**Adjusting pressure to reach a specified lattice parameter c in NbMoSeS3 (P3m1)**

At which pressure does the lattice parameter c of NbMoSeS3 (P3m1) reach 11.8482 Å, within 0.0300 Å? Calculations with PBE+D3(BJ) in GPAW are used to find it. Only the settings 0, 1.5, 3, 4.5 and 6 GPa are available for runs.

Run 1, at 0 GPa: 12.0676 Å. Pressure usually shortens the lattice parameters. With the value too high, 3 GPa is the next setting, and it yields 11.7210 Å. From the last two runs, a linear estimate gives roughly 1.9 GPa. The closest setting that can be used is 1.5 GPa. It yields 11.8637 Å. That meets the target of 11.8482 Å. Search complete.